### Target volume per atom of SnSe (rock salt): determination of the required strain along [001] under uniaxial stress

At which strain along [001] under uniaxial stress does the volume per atom of SnSe (rock salt) come to 26.498 Å³, within 0.030 Å³? This is answered by PBEsol calculations carried out in GPAW. Results can be obtained at -1.5, -0.75, 0, +0.75 and +1.5 % and at no intermediate or additional settings.

The calculation at 0 % yields 26.167 Å³. It is known that stretching a crystal usually gives it more volume. With the current value too low, +1.5 % was therefore chosen next, and 26.503 Å³ was obtained. This result lies within the tolerance of the target value, so no further runs were made.